This search asks which biaxial strain in the (010) plane gives Sc4AlN5 (C2/m) a density of 4.378 g/cm³, to within 0.020 g/cm³. Each step is a PET-OMAD-S calculation in UPET. Only the settings -1.5, 0, +1.5 and +3 % are available for calculation.

At +1.5 %, the calculation returns 4.234 g/cm³. The value so far is too low. Since stretching a crystal usually lowers its density, the next run moves to -1.5 %, which gives 4.437 g/cm³. A linear estimate places the target around -0.6 %. We take the nearest setting, 0 %, and obtain 4.336 g/cm³. The target of 4.378 g/cm³ lies between the results for -1.5 % and 0 %, two neighbouring settings, yet neither result falls within the tolerance. The closer one is 0 %, with 4.336 g/cm³. A straight line between the two results reaches the target at about -0.6 %.